Suppose we want the band gap of ZnO (wurtzite) to be 0.753 eV, give or take 0.004 eV. What pressure is needed? Calculations with LDA, using PySCF 2.15.1, will tell us. Note for beginners: the structures were not relaxed with the same method. That step was done beforehand with PBEsol. We are limited to a fixed set of settings here, namely 0, 2, 4, 6 and 8 GPa, so no other values can be chosen.

The first run, at 0 GPa, gives 0.698 eV.

Our first run sat at one end of the range of settings, and the value it gave was too low. The only way forward is towards the other end, so we try 4 GPa next and obtain 0.742 eV.

Since the last step did not go far enough, we carry on in the same direction to 6 GPa and obtain 0.762 eV.

The search stops here without a setting that works. For 4 GPa and 6 GPa, which sit side by side among the available settings, the results lie either side of 0.753 eV but both fall outside the tolerance. The better of the two is 6 GPa, at 0.762 eV. A straight line between them crosses the target at about 5.1 GPa.